**The lattice parameter a of FeCo6Pt7 (P4/mmm) as a function of pressure: locating the target**

The question for FeCo6Pt7 (P4/mmm) is at which pressure its lattice parameter a reaches 2.6608 Å, within 0.0010 Å. We are answering it with EAM calculations in LAMMPS. The available settings are 0, 2.5, 5 and 10 GPa, and nothing in between can be run.

First up is the run at 0 GPa, which gives 2.6648 Å.

So far the result is too high. Since pressure usually shortens the lattice parameters, we moved to 5 GPa next, and that gave 2.6516 Å.

From the last two points, a straight line hits the target at roughly 1.5 GPa. The closest setting on offer is 2.5 GPa, with a result of 2.6580 Å.

The search ends without a match. The target of 2.6608 Å falls between the results for 0 GPa and 2.5 GPa, two neighbouring settings, yet both miss the tolerance. 2.5 GPa comes closest at 2.6580 Å, and interpolating linearly puts the target at roughly 1.5 GPa.